Adjustment of biaxial strain in the (11-20) plane to obtain a given volume per atom in NaLiNb2O6 (R3)

At which biaxial strain in the (11-20) plane does the volume per atom of NaLiNb2O6 (R3) come to 12.11 Å³, within a tolerance of 0.02 Å³? This is established through calculations with MACE-MPA-0 using MACE 0.3.16. The set of permitted settings comprises -0.75, 0, +0.75 and +1.5 % and nothing beyond these.

A first calculation is carried out at 0 % and returns 11.99 Å³. The result so far is too low. The relation that stretching a crystal usually gives it more volume determines the side on which the search continues, and the calculation at +1.5 % yields 12.24 Å³. According to a linear estimate from the last two runs, the target lies at about +0.72 %. The calculation is carried out at +0.75 %, the nearest available setting, and produces 12.11 Å³. This value lies within the tolerance, and the search concludes.